The task is to find the strain along [100] under uniaxial stress at which the volume per atom of PdPtSi2 (Pmn2_1) reaches 14.511 Å³, within 0.006 Å³. Calculations with LDA in VASP answer it. Only -3, -2, -1 and 0 % can be used. Other settings are not available for runs.

The first run is at 0 %. It gives 14.552 Å³. The value so far is too high. It is known that stretching a crystal usually gives it more volume. The next setting is therefore -2 %. It gives 14.472 Å³. The last two runs define a straight line. It meets the target near -1.0 %. The run is made at -1 %, the nearest setting, and gives 14.515 Å³. That is close enough to 14.511 Å³. No further runs are needed.

All runs are collected below. The order is the order of calculation.

```
strain (%)  volume per atom (Å³)
0                         14.552
-2                        14.472
-1                        14.515
```